**Finding a crystal with a chosen band gap among crystals of space group Fm-3m**

The aim is to find, among 13 crystals of space group Fm-3m, one whose band gap comes to 2.77 eV, within 0.10 eV. I ran HSE06@PBE in GPAW 26.7.0 for one candidate at a time. The geometries were relaxed with r2SCAN in a separate step before I ran these calculations. The table below gives the known mean atomic mass of every candidate.

```
candidate  mean atomic mass (u)
Rb2PtI6                   125.3
Cs2YAgBr6                  94.2
KLaHf2O6                   63.1
Ba2ZrHfO6                  64.0
K2TaBiO6                   56.4
Sr2NbInO6                  47.9
Rb2KAsF6                   39.9
Sr2MgWO6                   47.9
K3MoI6                     97.5
K2AgSbF6                   42.2
Rb2SeBr6                   81.0
Ca2ZrSnO6                  38.6
Cs2NaAlF6                  43.0
```

In my earlier results for crystals of space group Fm-3m, those with a higher mean atomic mass mostly have a smaller band gap. I used this to guide the choice, but only within crystals of space group Fm-3m. I started with Ba2ZrHfO6, whose band gap came out as 5.18 eV. The value lies above the target, so I went on to Cs2YAgBr6, whose mean atomic mass is higher (94.2 u). It gave 4.55 eV. That is too high, so I moved to a crystal with a higher mean atomic mass: Rb2PtI6, at 125.3 u. It gave 1.12 eV. To bring the value up, I turned to a crystal with a lower mean atomic mass. That was K3MoI6, at 97.5 u, which gave 2.78 eV. That matches the target of 2.77 eV within the tolerance, which makes this crystal the one sought. The search took four runs.